## Selection of crystals that contain ruthenium by elastic constant C12

Starting from 9 crystals that contain ruthenium, candidates were calculated one by one with LDA in Quantum ESPRESSO 7.5 to find one with an elastic constant C12 of 179.2 GPa, within 3.0 GPa. For each candidate, the formation energy from earlier calculations is given here.

| candidate | structure | formation energy (eV/atom) |
|---|---|---|
| LiAl2Ru | Heusler | -0.510 |
| AlRu2Mo | Heusler | -0.290 |
| RuMoSi | half-Heusler | -0.240 |
| AlRu | CsCl type | -0.636 |
| TiRu | CsCl type | -0.768 |
| RuSi | P2_13 | -0.693 |
| NbRuSi | half-Heusler | -0.325 |
| RuWSi | half-Heusler | -0.172 |
| VRuSi | half-Heusler | -0.247 |

For crystals that contain ruthenium, earlier results indicated that the elastic constant C12 is mostly higher where the formation energy is higher. This was used to pick candidates. The search began with RuWSi, whose elastic constant C12 came out as 211.1 GPa. The value exceeded the target, so the search moved to a lower formation energy, taking NbRuSi (-0.325 eV/atom). It gave 177.9 GPa. This was the crystal that had been looked for, and the search ended after two runs.